Adjustment of strain along [1-100] under uniaxial stress to obtain a given uniaxial stress in Si3Ge2Sn (P3m1)

For Si3Ge2Sn (P3m1), the strain along [1-100] under uniaxial stress is sought at which the uniaxial stress equals 1.852 GPa, with a tolerance of 0.200 GPa. The values are obtained from calculations with GFN1-xTB in tblite. The set of permitted settings comprises -2, -1, +1 and +2 % and nothing beyond these.

The search begins at −2 %, where the result is −1.753 GPa. It is known that more stretching needs more tensile stress. As the value at this stage is too low, the search proceeds to +1 %, which gives 0.899 GPa. A straight line through the last two runs reaches the target at about +2.1 %. The nearest available setting is +2 %, which gives 1.790 GPa. This agrees with the target within the tolerance, so no further calculation is required.